Matching a target density of states near the Fermi level within a set of crystals that contain vanadium

We search 15 crystals that contain vanadium for one with a density of states near the Fermi level of 0.52 states/eV per atom within 0.01 states/eV per atom, calculating density of states near the Fermi level with PBE in Quantum ESPRESSO for one candidate at a time.

Previously calculated volumes per atom for all candidates are as follows.

| candidate | structure | volume per atom (Å³) |
|---|---|---|
| V2B3 | Cmcm | 8.3 |
| VAl | P4/mmm | 14.3 |
| HfTi2VSi4 | Pmmm | 15.0 |
| Hf2Ti2VN5 | R-3m | 10.3 |
| Nb5VN3 | Cm | 13.1 |
| V2C | CdI2 type | 10.9 |
| Ta3VMoC5 | R3m | 10.6 |
| ZrVN2 | P-6m2 | 10.3 |
| VCoP2 | P6_3/mmc | 12.7 |
| TaNb2VC4 | R3m | 10.7 |
| TiVC2 | P4/mmm | 9.5 |
| Hf2VMoSi4 | Pmmm | 15.6 |
| VW2Si5Ge | I4mm | 13.7 |
| TiNbVN3 | Imm2 | 9.8 |
| BaSrV2S6 | P-6m2 | 21.7 |

The selection is guided by earlier results for crystals that contain vanadium: in these, volume per atom and density of states near the Fermi level mostly increase together.

For VCoP2, the first candidate, the calculated density of states near the Fermi level is 0.59 states/eV per atom. Since the result is too high, the next candidate has a smaller volume per atom. V2C, with 10.9 Å³, gives 0.52 states/eV per atom. This is the crystal that was sought, and the search ends.